The task is to find the biaxial strain in the (001) plane that gives Ta6AlAg (Pm-3) a mean nearest-neighbour distance of 2.6265 Å within 0.0020 Å. Each run is an LDA calculation in VASP 6.6.1. Runs are restricted to the following settings: -0.75, 0, +0.75 and +1.5 %.

Starting at 0 %, the result is 2.6314 Å.

So far the value is too high. The next setting follows from the fact that stretching a crystal usually moves its atoms apart, which points to -0.75 %. Its result is 2.6206 Å. There is no setting between -0.75 % and 0 %, and the target of 2.6265 Å sits between their results without either being within the tolerance. The closest is 0 %, giving 2.6314 Å. A linear estimate for the target is about -0.34 %.